**Screening of crystals of the CsCl type for a specified maximum zone-centre phonon frequency without LO shift**

The question is which of 11 crystals of the CsCl type has a maximum zone-centre phonon frequency without LO shift of 226.7 cm⁻¹, within 8.0 cm⁻¹. The maximum zone-centre phonon frequency without LO shift is calculated with PBEsol in VASP, one candidate at a time. The candidates and their bulk modulus, as known from earlier calculations, are set out below.

\begin{tabular}{lr}
\hline
candidate & bulk modulus (GPa) \\
\hline
VMn & 267 \\
InRu & 185 \\
BaCd & 24 \\
AlFe & 191 \\
CsCl & 19 \\
AlPt & 203 \\
AlIr & 249 \\
CaTl & 37 \\
MnNi & 176 \\
TlHg & 37 \\
GaCo & 202 \\
\hline
\end{tabular}

For crystals of the CsCl type, earlier calculations indicate that the maximum zone-centre phonon frequency without LO shift is mostly higher where the bulk modulus is higher. The search made use of this. The first candidate is BaCd, whose maximum zone-centre phonon frequency without LO shift comes out as 90.1 cm⁻¹. This is too low, so a crystal with a higher bulk modulus is taken next: InRu, with a bulk modulus of 185 GPa. It gives 203.4 cm⁻¹. Drawing a straight line through the last two points suggests a bulk modulus of roughly 218 GPa, and AlPt, at 203 GPa, is the closest candidate left. Its value is 225.3 cm⁻¹. This crystal is therefore the one that was sought, and the search ended there.